### Locating the number of layers at which GeSe (Pnma) attains a prescribed mean nearest-neighbour distance

We ask what number of layers brings the mean nearest-neighbour distance of GeSe (Pnma) to 2.541 Å, allowing a deviation of 0.001 Å. The answer is sought through calculations with rev-vdW-DF2 in Quantum ESPRESSO. The calculations, however, can be carried out only at the settings 1, 2, 3 and 4 layers, and the answer must therefore be sought among these values.

A first calculation at 4 layers yields 2.570 Å. The search began at an end of the available settings, where the result proved too high. With every remaining option on the opposite side, the natural next step was 2 layers, and it produced 2.554 Å.

Moving on in the same direction, as the last step did not go far enough, we reach 1 layer, where the calculation gives 2.541 Å. The value is within the tolerance, so the search stops at this point.